Which of 15 crystals that contain tantalum has a density of 10.2 g/cm³, to within 0.3 g/cm³? To answer this, the density is calculated with SevenNet-0 in SevenNet for one candidate at a time.

Each candidate is listed below with its mean atomic mass, which does not need to be calculated.

<table>
<tr><th>candidate</th><th>mean atomic mass (u)</th></tr>
<tr><td>Ta3Au (Pm-3n)</td><td>185.0</td></tr>
<tr><td>CsTaTe3 (P6_3/mmc)</td><td>139.3</td></tr>
<tr><td>SrCaTa2O6 (I-42m)</td><td>58.6</td></tr>
<tr><td>Ba3Ta2O8 (R-3m)</td><td>69.4</td></tr>
<tr><td>TaNb3Mo2 (P-3m1)</td><td>108.6</td></tr>
<tr><td>Sr4TaRhO8 (C2/m)</td><td>54.5</td></tr>
<tr><td>Li6TaNb2O6 (P-31m)</td><td>33.6</td></tr>
<tr><td>TaSi7C8 (R3m)</td><td>29.6</td></tr>
<tr><td>TiTaSiC (R3m)</td><td>67.2</td></tr>
<tr><td>TaNbCN (P-6m2)</td><td>75.0</td></tr>
<tr><td>Ta2NbCo9 (P-3m1)</td><td>82.1</td></tr>
<tr><td>Ta3VS10 (P4mm)</td><td>65.3</td></tr>
<tr><td>TaRuSi (Ima2)</td><td>103.4</td></tr>
<tr><td>Ti2TaNbN4 (Pmm2)</td><td>53.2</td></tr>
<tr><td>HfTiTaRuO8 (P-1)</td><td>53.0</td></tr>
</table>

In earlier results for crystals that contain tantalum, the mean atomic mass and the density mostly rise together, those with a higher mean atomic mass having a higher density. This serves as a guide to the choice.

The first calculation, for Ba3Ta2O8, gives a density of 6.3 g/cm³. This result is too low, so a crystal with a higher mean atomic mass is taken next: TaNb3Mo2, with a mean atomic mass of 108.6 u. It gives 10.4 g/cm³. The result matches the target of 10.2 g/cm³, so this crystal is the one sought.